A search among single layers for a given ionisation energy

The task is to find, among 13 single layers, a crystal with an ionisation energy of 7.486 eV, within 0.070 eV. Candidates are calculated one at a time with revPBE in PySCF 2.15.1. All structures were relaxed with PBE before these calculations. Values of band gap for all candidates are available from previous calculations:

<table>
<tr><th>candidate</th><th>band gap (eV)</th></tr>
<tr><td>WMoS4</td><td>1.69</td></tr>
<tr><td>PtS2</td><td>1.83</td></tr>
<tr><td>CrCl3</td><td>1.93</td></tr>
<tr><td>Pt3Se4S2</td><td>1.56</td></tr>
<tr><td>ZrSn3Se8</td><td>0.21</td></tr>
<tr><td>ZrHf3Se8</td><td>0.66</td></tr>
<tr><td>Pt3Se2S4</td><td>1.66</td></tr>
<tr><td>BiSb3Te6</td><td>0.64</td></tr>
<tr><td>WMoSe2S2</td><td>1.61</td></tr>
<tr><td>CrI3</td><td>1.34</td></tr>
<tr><td>ZnHgCl4</td><td>2.52</td></tr>
<tr><td>CrI2Cl</td><td>1.31</td></tr>
<tr><td>MoTeSe</td><td>1.17</td></tr>
</table>

Earlier results for single layers show that a larger band gap mostly comes with a higher ionisation energy. This trend guides the choice of candidates.

For CrCl3, the first candidate, the ionisation energy comes out as 6.676 eV. With the result too low, the search turns to a larger band gap. ZnHgCl4, with 2.52 eV, gives 7.450 eV. This matches the target within the tolerance, so this crystal is the one sought.